**A search through films that contain silicon for a wanted minimum direct gap**

To find the crystal among 9 films that contain silicon whose minimum direct gap is 3.4 eV, within 0.1 eV, the candidates were calculated one by one with the unnamed plane-wave code at the r2SCAN+D3(BJ)-ATM level. The following table summarises the mean nearest-neighbour distance of each candidate as known from earlier calculations.

<table>
<tr><th>candidate</th><th>crystal structure</th><th>film</th><th>mean nearest-neighbour distance (Å)</th></tr>
<tr><td>ThSiO4(110)</td><td>I4_1/amd</td><td>12.6 Å</td><td>1.754</td></tr>
<tr><td>Al2SiGeO7(010)</td><td>Cm</td><td>7.8 Å</td><td>1.712</td></tr>
<tr><td>Si2GeSnC2(11-20)</td><td>P3m1</td><td>3.5 Å</td><td>1.916</td></tr>
<tr><td>Zr5Si5Se4O16(001)</td><td>–</td><td>13 Å, Se at the surface</td><td>1.810</td></tr>
<tr><td>SiGeN2O(001)</td><td>P2_1</td><td>9.6 Å</td><td>1.691</td></tr>
<tr><td>Zr5Si5S4O16(001)</td><td>–</td><td>13 Å, S at the surface</td><td>1.791</td></tr>
<tr><td>HfSiO4(110)</td><td>I4_1/amd</td><td>7.0 Å</td><td>1.714</td></tr>
<tr><td>ZrSiO4(001)</td><td>–</td><td>13 Å, O at the surface</td><td>1.728</td></tr>
<tr><td>SiGeO4(100)</td><td>Cmmm</td><td>9.2 Å</td><td>1.762</td></tr>
</table>

Among films that contain silicon, previous results suggest that when the mean nearest-neighbour distance is larger, the minimum direct gap is mostly smaller, so this relation was used to select candidates.

I started with ThSiO4(110), and its minimum direct gap comes out as 4.8 eV. This is too high, so the next candidate should have a larger mean nearest-neighbour distance: Zr5Si5Se4O16(001), with a mean nearest-neighbour distance of 1.810 Å, which gives 1.0 eV. Drawing a straight line through the last two results, the target would be reached at a mean nearest-neighbour distance of about 1.775 Å, so the nearest remaining candidate, SiGeO4(100) (1.762 Å), was calculated next and gives 3.4 eV. This value is sufficiently close to the target, so this crystal is the one the search was aiming for.